# Target lattice parameter a of CoBr2 (single layer): scan over share of Co replaced by Zn

Calculations with PET-OMat-S in UPET were used to find the share of Co replaced by Zn giving CoBr2 (single layer) a lattice parameter a of 3.7615 Å, within 0.0030 Å. The set of settings was fixed in advance at 0, 25, 50, 75 and 100 %, so runs could be made at these values only.

A first run at 0 % gave 3.7410 Å. With the first run already at the end of the available settings and its result too low, only one side was left to search. The run at 25 % followed and gave 3.7620 Å. This was within the tolerance, and the search ended after two runs.